Determination of the pressure at which ZnO (wurtzite) attains a target volume per atom

The aim was to find the pressure for which the volume per atom of ZnO (wurtzite) equals 11.9 Å³ to within 0.1 Å³. To this end, PBEsol calculations were run with VASP. Only the settings 0, 4, 8 and 12 GPa can be used for the runs.

The starting point was 8 GPa, for which 11.3 Å³ was found. A value that is too low has been obtained up to this point. Since pressure lowers the volume per atom, the setting 0 GPa is selected next, and the result is 11.9 Å³. The target of 11.9 Å³ is thus met within the tolerance, and the search is ended after two runs.